I want to find which of the 9 crystals that contain zirconium reaches a density of 8.13 g/cm³, within 0.20 g/cm³. To answer this I calculate one candidate at a time with PET-OMAD-S in UPET.

Known values of the mean atomic mass for all candidates:

| candidate | structure | mean atomic mass (u) |
|---|---|---|
| SrZrO3 | R3m | 45.4 |
| BaZrO3 | I4/mcm | 55.3 |
| Zr2HfAlN | Cmcm | 80.4 |
| ZrHfSiGeO8 | I-4 | 41.5 |
| ZrB2 | P6/mmm | 37.6 |
| Zr2Hf3TiN6 | C2/m | 70.8 |
| Ba3SrZr2Nb2O12 | I4mm | 53.0 |
| Zr3Nb3CN5 | Cm | 52.9 |
| ZrHf3Ti2N6 | Pm | 67.2 |

Among crystals that contain zirconium, a higher mean atomic mass has mostly gone with a higher density in earlier results, so I chose the next candidate on that basis.

Starting with SrZrO3, I obtain a density of 5.33 g/cm³.

Since the result is below the target, I picked a crystal with a higher mean atomic mass: Zr2Hf3TiN6, at 70.8 u. It gives 10.47 g/cm³.

The straight line through the last two results meets the target near a mean atomic mass of 59.2 u, so I ran BaZrO3, whose mean atomic mass of 55.3 u is the closest left. It gives 6.28 g/cm³.

Linear estimate from the last two results: a mean atomic mass of about 62.1 u. Nearest remaining candidate: ZrHf3Ti2N6, with 67.2 u. Result: 10.34 g/cm³.

I stopped the search at this point. According to the results so far and the rule that guided the selection, a suitable crystal would need a mean atomic mass between 55.3 u and 67.2 u. No remaining candidate on my list meets that condition. The nearest I reached was 6.28 g/cm³, for BaZrO3, over four runs in total.